For Te (P3_121), the biaxial strain in the (10-10) plane is varied until the in-plane stress equals 0.3 GPa within 0.1 GPa. Each run uses PBE in GPAW 26.7.0. For this search, runs are limited to -1.5, -0.75, +0.75 and +1.5 %.

At -0.75 %, the first calculation yields -0.4 GPa.

+0.75 % is chosen next because the value so far is too low and more stretching needs more tensile stress. It gives 0.3 GPa.

This meets the target of 0.3 GPa within the tolerance, and the search is complete after two runs.